### Screening of crystals of space group Pmm2 for a set maximum zone-centre phonon frequency without LO shift

Here, 13 crystals of space group Pmm2 are candidates, and the task is to find one whose maximum zone-centre phonon frequency without LO shift is 140 cm⁻¹, within 20 cm⁻¹. Maximum zone-centre phonon frequency without LO shift is calculated for each in turn with PET-OMAD-S in UPET 0.3.1. From earlier calculations, the volume per atom is known for every candidate:

```
candidate	volume per atom (Å³)
Ta2SiGe	16.1
Ta2NbMoP4	15.1
TiVGe2	14.7
YInB2N4	10.8
Cu3Ag3Sn2	16.1
SrCaAsI	43.2
Al2In4As3N3	19.1
AlIn3Sb3As	31.5
Hg8Te7Se	33.9
TaNb5C6	11.3
BeCdTeSe	24.8
ScNbGa2	17.7
Lu2Zn3In3	20.2
```

In earlier results for crystals of space group Pmm2, crystals with a larger volume per atom mostly show a lower maximum zone-centre phonon frequency without LO shift, and the candidates are chosen accordingly. The search begins with ScNbGa2, which gives 270 cm⁻¹. Since the result is too high, BeCdTeSe is chosen for its larger volume per atom (24.8 Å³). It gives 467 cm⁻¹. Contrary to the rule of thumb, the value for BeCdTeSe is further from the target, so more than volume per atom matters. The search proceeds. Hg8Te7Se follows, as its volume per atom of 33.9 Å³ is larger and the last result was too high. The result is 153 cm⁻¹. That value lies within the tolerance, and the search among crystals ends here after three runs.